For AlInCdO4 (R3m), the volume per atom depends on the pressure. The aim is a volume per atom of 11.68 Å³, within 0.05 Å³. We calculate it with PBE in VASP. Only the settings 0, 5, 10 and 15 GPa can be computed. Values between them are not available.

The first setting is 0 GPa. It gives 12.71 Å³. The current value is too high. We recall that pressure lowers the volume per atom. This points to 5 GPa as the next setting, and the calculation gives 12.31 Å³.

A straight line through the last two runs reaches the target at about 12.9 GPa. The nearest available setting is 15 GPa. It gives 11.67 Å³. This is within the tolerance. No further run is needed.